# A search among crystals of space group I2_12_12_1 that contain phosphorus for a given lattice parameter a: progress report

Among 13 crystals of space group I2_12_12_1 that contain phosphorus, we want one with a lattice parameter a of 5.972 Å, accepting a deviation of up to 0.020 Å. The candidates are run one by one with PBEsol in GPAW 26.7.0. The following table lists the mean atomic mass of each candidate, known before the search.

```
candidate   mean atomic mass (u)
AlGa3As2P2                 55.99
ZnGeSbP                    72.69
AlIn3P4                    61.92
ZnSnBiP                   106.01
ZnSnAsP                    72.50
ZnSiAsP                    49.84
CdSnAsP                    84.25
MgPbAsP                    84.35
BeGeAsP                    46.88
ZnSnSbP                    84.21
GaInAsP                    72.61
MgGeAsP                    50.71
ZnPbSbP                   106.33
```

Among crystals of space group I2_12_12_1 that contain phosphorus, a higher mean atomic mass has mostly gone together with a larger lattice parameter a in earlier results. That trend helps decide which candidate to try next.

For the first candidate, MgGeAsP, the result is 5.818 Å.

The target lies higher, so we went to a crystal with a higher mean atomic mass: AlIn3P4, at 61.92 u, which gives 5.766 Å.

Against the rule of thumb, AlIn3P4 takes us further from the target. Clearly the mean atomic mass is not the only factor. Since the value is too low, we picked ZnSnSbP, which has a higher mean atomic mass of 84.21 u. The result is 5.901 Å.

Too low. We therefore moved to a higher mean atomic mass and took MgPbAsP, with 84.35 u. It yields 5.964 Å.

With this value inside the tolerance, the search is complete and this crystal is the answer.